For K2GeSnCl6 (Pm), the question is which biaxial strain in the (100) plane yields a density of 2.783 g/cm³, within 0.006 g/cm³. The answer is sought through PBEsol calculations performed with VASP. Calculations are available only at the following settings: -1.5, -0.75, 0, +0.75 and +1.5 %.

The run at 0 % returns 2.725 g/cm³. At this stage the result is too low. It is known that stretching a crystal usually lowers its density. The search therefore moves to −0.75 %, where the value is 2.752 g/cm³.

The straight line through the previous two results meets the target at about −1.61 %. Taking the nearest available setting, −1.5 %, the value obtained is 2.781 g/cm³. The value is sufficiently close to the target of 2.783 g/cm³, and the search is complete after three runs.